This section records a search for the pressure at which the volume per atom of NiPdSiGe (Pm) equals 14.03 Å³ to within 0.04 Å³. All runs used r2SCAN in VASP. The answer has to come from runs at 0, 3, 6 and 9 GPa, as I cannot run at any other setting.

The first run, at 6 GPa, gives 13.56 Å³. The current value is too low. From physics, pressure lowers the volume per atom. The next setting is therefore 0 GPa, and there the value is 14.05 Å³. The result meets the target of 14.03 Å³ within the tolerance, so the search ends after two runs.